To find which of 9 crystals that contain yttrium reaches a band gap of 3.0 eV within 0.2 eV, we ran HSE06+D3(BJ) calculations in the unnamed plane-wave code, one candidate at a time. Before these calculations, all structures had already been relaxed with PBEsol. Each candidate's mean atomic mass was available before the search:

| candidate | mean atomic mass (u) |
|---|---|
| Y2ScGaN4 (R3m) | 44 |
| YSc3InN5 (I4mm) | 41 |
| Y3InN4 (C2/m) | 55 |
| YScO3 (R-3c) | 36 |
| Ho3YN4 (Pm-3m) | 80 |
| Y2ScAlO6 (R3) | 35 |
| YAlN2 (P3m1) | 36 |
| YNbO4 (P-4m2) | 41 |
| YScAlInO6 (R3) | 37 |

We used a trend from earlier results for crystals that contain yttrium: those with a higher mean atomic mass mostly have a smaller band gap.

First calculated was Y2ScGaN4, with a band gap of 1.5 eV. This was too low, so a crystal with a lower mean atomic mass came next: Y2ScAlO6, whose mean atomic mass is 35 u. It gave 6.5 eV. Too high. The next candidate, YSc3InN5, had a higher mean atomic mass of 41 u and came out at 1.2 eV. The value was below the target. We moved to a lower mean atomic mass and took YAlN2 (36 u), which gave 3.0 eV. This was the crystal we were looking for, so the search ended after four runs.